We sought the isotropic strain at which the width of the top valence band of SrCl2 (fluorite) reaches 1.12 eV, within 0.01 eV. The width of the top valence band was calculated with PBEsol in the unnamed plane-wave code. Only -3, -2.5, -2, -1.5, -0.5, 0, +0.5, +1, +2, +2.5 and +3 % are available as settings for the runs.

The first run, at 0 %, gives 1.10 eV. This is too low. To find the direction, we made a second run at +2.5 %, which gives 1.01 eV.

A straight line through the last two runs points to about -0.56 %. The run at -0.5 %, the nearest setting, gives 1.12 eV. The result is close enough to 1.12 eV, so no further runs were needed.